The task is to find, among 12 films with (11-20) faces, one whose ionisation energy equals 4.74 eV within 0.09 eV. Calculations with PBE in VASP 6.6.1 are done one candidate at a time. Earlier calculations give the band gap for every candidate. The following table lists them.

```
candidate,crystal structure,film,band gap (eV)
Al4GaAs5(11-20),R3m,6.1 Å,0.335
SiGe3Sn2(11-20),P3m1,"8.5 Å, H-capped",0.783
AlGaAsN(11-20),R3m,3.6 Å,2.026
GaIn4P5(11-20),R3m,4.2 Å,1.864
MgZn3Se2S2(11-20),P3m1,8.0 Å,2.334
MgZrO3(11-20),R3c,8.0 Å,3.644
Al2O3(11-20),R-3,7.3 Å,3.529
MgPbTeSe(11-20),R3m,4.3 Å,1.902
In2AsN(11-20),P3m1,7.9 Å,0.382
CaZn2As2(11-20),P-3m1,4.2 Å,1.502
In2BiSb(11-20),R3m,9.5 Å,0.399
Sc3Al2BN6(11-20),–,"9 Å, B at the surface",0.809
```

Earlier results for films with (11-20) faces show a pattern. Those with a larger band gap mostly have a higher ionisation energy. This guides the choice of candidates.

The first candidate is AlGaAsN(11-20). Its ionisation energy comes out as 5.59 eV. Too high. We move to a smaller band gap and select Sc3Al2BN6(11-20), with 0.809 eV. There the value is 3.66 eV. On a linear estimate, the target corresponds to a band gap of about 1.490 eV. The nearest remaining candidate is CaZn2As2(11-20), with a band gap of 1.502 eV. It yields 4.64 eV. A straight line through the two latest results suggests a band gap of about 1.573 eV. Since GaIn4P5(11-20) lies nearest, at 1.864 eV, it is calculated next. The value is 5.46 eV. This search closes without a result after four runs. Its guiding rule and the values found so far point to a band gap above 1.502 eV and below 1.864 eV. No candidate left untried lies in that window. The best approach was 4.64 eV, for CaZn2As2(11-20).